Using r2SCAN in the unnamed plane-wave code, I searched for the share of N replaced by C at which NbMoN2 (Pmm2) has a density of states near the Fermi level of 0.387 states/eV per atom, to within 0.008 states/eV per atom. The available runs cover 0, 6.25, 12.5 and 25 % and nothing in between.

At 25 % the result is 0.233 states/eV per atom. My first run used a setting at one end of the available range, and the value came out too low. That left only the settings on one side. I ran 6.25 % next, and it gave 0.354 states/eV per atom. Drawing a straight line through the last two results puts the target at about 1.1 %. At 0 %, the nearest setting I can use, the result is 0.388 states/eV per atom. This lies close enough to the target of 0.387 states/eV per atom, and I stopped after three runs.